# Finding the biaxial strain in the (0001) plane that gives Al4C3 (R-3m) a target c-axis lattice thermal conductivity at 300 K

Using PET-OMat-S in UPET, I searched for the biaxial strain in the (0001) plane that gives Al4C3 (R-3m) a c-axis lattice thermal conductivity at 300 K of 19.78 W/(m K), within 0.10 W/(m K). Only the settings -2.4, -1.6, -0.8 and 0 % can be calculated here.

The first run, at −0.8 %, gives 21.06 W/(m K).

The value is too high. With only one run the direction is unknown, so I try 0 % next, which gives 19.83 W/(m K).

This is within the tolerance, so I stopped after two runs.